### Which shear strain between [010] and [001] puts the band gap of AlGaBP3 (C222_1) where I want it

I want to find the shear strain between [010] and [001] at which the band gap of AlGaBP3 (C222_1) reaches 1.219 eV, within 0.006 eV, using PBE calculations in VASP. Runs are possible at 0, +1.5, +3 and +4.5 % and at no other setting.

Run 1 at 0 %: 1.231 eV. My starting point was already at the end of the range, and the result there was too high. That leaves only one direction to go, so the next run was +3 %, which gave 1.161 eV. The results at 0 % and +3 % bracket the target. I ran +1.5 % between them and got 1.216 eV. This is within tolerance, so the search ends after three runs. For exactly 1.219 eV, interpolation between runs gives a setting of about +1.20 %.